Using UPET and PET-OMAD-S, the mean nearest-neighbour distance of 12 crystals that contain aluminium is calculated candidate by candidate until one reaches 2.5438 Å within 0.0300 Å. Already available for each candidate is its mean atomic mass, as listed here.

| candidate | mean atomic mass (u) |
|---|---|
| AlN (zinc blende) | 20.5 |
| Al2Ga2AsP3 (Pm) | 45.2 |
| AlIn5As6 (P3m1) | 87.6 |
| AlB5P6 (Cm) | 22.2 |
| AlRh (NiAs type) | 64.9 |
| Li4AlAu2Pb (R3m) | 82.0 |
| ZrAl3 (Cu3Au type) | 43.0 |
| YSc2AlGaIn3N8 (Cm) | 45.8 |
| ZnAl (Cmmm) | 46.2 |
| CaAl2SiPb (P3m1) | 65.9 |
| AlInAsP (Cm) | 61.9 |
| Al3Ga3Sb5P (P3m1) | 77.5 |

Among crystals that contain aluminium, earlier results show that the mean nearest-neighbour distance is mostly larger where the mean atomic mass is higher. This rule guides the search.

A first calculation on Li4AlAu2Pb returns 2.6627 Å. To bring the value down, Al3Ga3Sb5P is calculated (mean atomic mass 77.5 u, lower): 2.5785 Å. To bring the result down, the search picks a crystal with a lower mean atomic mass: CaAl2SiPb (65.9 u). It gives 2.6766 Å. The value for CaAl2SiPb went the wrong way, which shows that mean atomic mass alone does not decide the outcome. We go on. To bring the value down, AlInAsP is calculated (mean atomic mass 61.9 u, lower): 2.4392 Å. To bring the value up, the next candidate has a higher mean atomic mass: AlRh (64.9 u). It returns 2.5387 Å. Since this crystal meets the target, the search is complete after five runs.